Target: a band gap of 4.791 eV for LaAlO3 (R-3c), with a tolerance of 0.030 eV. The setting to vary is the shear strain between [0001] and [11-20], and the calculations use HSE06 in Quantum ESPRESSO. All structures used here come from a prior relaxation with r2SCAN. The settings available for the runs are 0, +1.5, +3 and +4.5 %, and no others.

First setting: 0 %. Result: 5.298 eV.

The value from the first run, made at the extreme setting, is too high. With only one direction left, we take +1.5 % next. The result is 5.066 eV.

A straight line through the last two runs reaches the target at about +3.3 %. The nearest available setting is +3 %, which gives 4.913 eV.

The linear estimate from the last two runs puts the target near +4.2 %. We run at +4.5 %, the closest setting available, and get 4.779 eV.

This meets the target of 4.791 eV within the tolerance. The search is complete.